The task is to identify which of 14 crystals that contain titanium has a minimum direct gap of 4.43 eV within 0.10 eV. Candidates are calculated one after another with optB88-vdW, using SIESTA. The candidates are listed below together with their mean nearest-neighbour distance, taken from earlier calculations.

| candidate | structure | mean nearest-neighbour distance (Å) |
|---|---|---|
| ZrTiS4 | P-3m1 | 2.51 |
| TiTl2As2S6 | P-3 | 2.51 |
| ZrTiI2N2 | Pmm2 | 2.36 |
| ZrTiO4 | Cmmm | 2.00 |
| ScTi2CuO6 | I-42m | 2.02 |
| SrTi2PbO6 | P4/mmm | 2.13 |
| Hf2TiO6 | C222 | 1.88 |
| Sr2HfTiO6 | C2/m | 2.10 |
| CaTi2PbO6 | P4mm | 2.03 |
| TiSnS4 | P-3m1 | 2.54 |
| Ba2TiSnO6 | P4mm | 2.15 |
| ZrHfTi2O8 | I-4 | 1.91 |
| Ba2TiSnO6 | P4/mmm | 2.19 |
| Ba2HfTiO6 | P4/mmm | 2.20 |

Candidates were chosen with reference to earlier results for crystals that contain titanium, which show that a larger mean nearest-neighbour distance mostly goes with a smaller minimum direct gap.

The first candidate is Ba2TiSnO6 (P4mm), for which a minimum direct gap of 2.46 eV is obtained. As the value falls short of the target, a candidate with a smaller mean nearest-neighbour distance is chosen, namely Hf2TiO6 (1.88 Å), which yields 4.36 eV. As this value lies within the tolerance of the target, the search among the crystals was concluded with this candidate.